At which pressure does MgCl2 (R-3m) attain a lattice parameter a of 3.5428 Å within 0.0040 Å? I address this question with LDA in Quantum ESPRESSO 7.5. The settings available to me were 0, 1, 2 and 4 GPa, and I have no results in between.

The initial run at 0 GPa gives a value of 3.5670 Å.

At this point my result was too high. It is known that pressure usually shortens the lattice parameters, so the next setting I chose was 1 GPa, and it yielded 3.5431 Å.

This is close enough to 3.5428 Å to meet the tolerance, and I stopped there.